Finding the biaxial strain in the (001) plane that gives RuO2 (rutile) a chosen in-plane stress

The question was at which biaxial strain in the (001) plane the in-plane stress of RuO2 (rutile) reached -13.273 GPa, within 1.000 GPa. We answered it with PBE calculations in CP2K. The answer had to come from runs at -3, -1.5, +1.5 and +3 %. Those were the only settings allowed.

First we tried +1.5 %. That gave 5.505 GPa. More stretching needs more tensile stress. The value so far was too high, so this fixed the side to search. We ran -3 % and obtained -13.431 GPa. The target was -13.273 GPa, and this result fell within the tolerance. The search ended. The runs, interpolated, put exactly -13.273 GPa at about -2.96 %.